## Screening films with (100) faces for a specified ionisation energy

One candidate at a time, the ionisation energy of 11 films with (100) faces is calculated with PBE in the unnamed plane-wave code until one comes to 8.6 eV, within 0.1 eV. Previously calculated mean nearest-neighbour distance for each candidate:

```
candidate	crystal structure	film	mean nearest-neighbour distance (Å)
ZrO2(100)	P4_2/nmc	10.9 Å	2.0394
Au4N3F3(100)	C2	13.4 Å	2.0042
SiO2(100)	rutile	8.5 Å	1.7429
VMnO4(100)	Pmn2_1	8.6 Å	1.7620
GaIn4Bi3As2(100)	I-4m2	4.6 Å	2.7363
AlIn2As2N(100)	Imm2	3.8 Å	2.2458
HfWO4(100)	Pmn2_1	6.1 Å	1.9288
GaIn2As2N(100)	Imm2	5.9 Å	2.2153
Pb6Te2SeS3(100)	C2/m	19.8 Å	2.9365
BiSbSe3(100)	Pnma	17.4 Å	2.7224
Zn2CdO3(100)	Cmc2_1	15.4 Å	1.9999
```

The choice follows a trend seen in earlier results for films with (100) faces: where the mean nearest-neighbour distance is larger, the ionisation energy is mostly lower.

For GaIn4Bi3As2(100), the first candidate, the ionisation energy comes out as 4.3 eV.

The result falls short of the target. Next is a crystal with a smaller mean nearest-neighbour distance, SiO2(100) (1.7429 Å), which gives 8.6 eV.

It matches the target of 8.6 eV. Search complete after two runs.